### A worked search: density across crystals of space group Cmmm

Here we search among crystals. There are 9 crystals of space group Cmmm to choose from. We want a density of 15.201 g/cm³ (within 0.300 g/cm³). Each calculation uses GPAW 26.7.0 with LDA and covers one candidate.

To guide the choice, we use the mean atomic mass. It is known for all candidates, as listed below.

| candidate | mean atomic mass (u) |
|---|---|
| VMoGe4 | 73 |
| HfV2W3 | 139 |
| LiGaBr4 | 66 |
| TiGeO4 | 31 |
| Ag3Au | 130 |
| Al4RuOs | 67 |
| TiVSi2 | 39 |
| SiGeO4 | 27 |
| NaSrTa2O6 | 57 |

In earlier results for crystals of space group Cmmm, mean atomic mass and density mostly rise together. So we pick candidates by their mean atomic mass.

The first candidate is NaSrTa2O6. Its density comes out at 7.765 g/cm³. Since the value is too low, a crystal with a higher mean atomic mass is chosen next. This is HfV2W3, with 139 u, and it gives 15.290 g/cm³. This crystal meets the target, 15.201 g/cm³, and we stop after two runs.